The aim is a crystal among 10 films with (100) faces whose ionisation energy is 6.4 eV, within 0.1 eV. The ionisation energy is obtained with HSE06@PBE in GPAW for one candidate after another. Geometries were taken from a prior relaxation with PBEsol.

The table lists the band gap of each candidate from earlier calculations.

```
candidate       crystal structure                    film  band gap (eV)
PbCl2(100)                   Pnma                  15.1 Å           3.82
GaIn2P3(100)                I-4m2                   6.1 Å           1.01
AlIn2P3(100)                I-4m2                   4.1 Å           2.45
AlGaInAs3(100)                  –  8 Å, As at the surface           1.61
Ga2O3(100)                   C2/m                  11.9 Å           3.97
CsCNO(100)                   Pnma                   3.9 Å           5.71
SiO2(100)                       –  10 Å, O at the surface           6.57
Cd3Te2Se(100)                Imm2                   4.5 Å           2.71
TaAlO4(100)                  C2/m                  17.4 Å           5.71
ZrO2(100)                P4_2/nmc                   7.2 Å           5.39
```

Earlier data on films with (100) faces show that the ionisation energy is mostly higher where the band gap is larger. This holds for films with (100) faces and directs the search.

The search starts with AlGaInAs3(100), which gives 5.4 eV.

Since the value is below the target, Cd3Te2Se(100) is chosen for its larger band gap of 2.71 eV. Its result is 5.9 eV.

A straight line through the last two results puts the target at a band gap of about 3.81 eV. PbCl2(100) comes nearest among those left, at 3.82 eV, and gives 6.4 eV.

This crystal meets the target of 6.4 eV, so the search stops here.